Adjusting the biaxial strain in the (100) plane to obtain the required mean nearest-neighbour distance in ZrTiTe4 (P2/m)

The aim is to find the biaxial strain in the (100) plane at which the mean nearest-neighbour distance of ZrTiTe4 (P2/m) reaches 2.8000 Å, to within 0.0010 Å. This is answered with rev-vdW-DF2 calculations in VASP 6.6.1. The set of permitted settings is limited to -2.4, -1.2, 0, +1.2 and +2.4 %, and any run must use one of these.

A first calculation at +1.2 % returns 2.8172 Å. The value so far is too high. Since stretching a crystal usually moves its atoms apart, the next setting lies on the side this indicates, and −1.2 % gives 2.8031 Å. Still short of the target, though heading the right way, so the next run goes on to −2.4 %. The result is 2.7970 Å. None of the available settings gives a result within tolerance. The nearest is −2.4 %, at 2.7970 Å. The target, 2.8000 Å, lies between the results for the neighbouring settings −2.4 % and −1.2 %, and a straight line between these reaches it at about −1.8 %.